For CaS (rock salt), the pressure is varied until the density is within 0.008 g/cm³ of 2.618 g/cm³. The runs use r2SCAN in GPAW. Results can be obtained for 0, 1, 2 and 4 GPa, and for no setting in between or beyond.

A first run at 0 GPa yields 2.582 g/cm³.

The value so far is too low. Since pressure raises the density, the next setting is 1 GPa, which gives 2.623 g/cm³. This run is within the tolerance. No further settings are tried.